**Screening crystals of space group P3m1 by minimum optical phonon frequency**

This search runs through 11 crystals of space group P3m1 one by one. It stops at a minimum optical phonon frequency of 68 cm⁻¹, within 3 cm⁻¹. All calculations use PBEsol in VASP 6.6.1. Each candidate has a bulk modulus from earlier calculations. These are listed below.

```
candidate   bulk modulus (GPa)
GaIn2As2N                73.15
Si2Ge                    85.64
In3NiCu                  96.43
CaMg2BiAs                44.64
TaNbSi                  171.97
AuPdSnSb                105.63
GaIn5SbAs5               53.75
BaTiS3                   66.83
Ga2InN3                 163.43
Hg4Se3S                  52.67
LiInSe2                  31.02
```

Earlier results for crystals of space group P3m1 show a trend. Those with a higher bulk modulus mostly have a higher minimum optical phonon frequency. This guides the choice.

The opening candidate, Hg4Se3S, yields 19 cm⁻¹.

The value lies below the target. A candidate with a higher bulk modulus is needed. AuPdSnSb, at 105.63 GPa, gives 66 cm⁻¹.

This is the crystal sought. The search ends.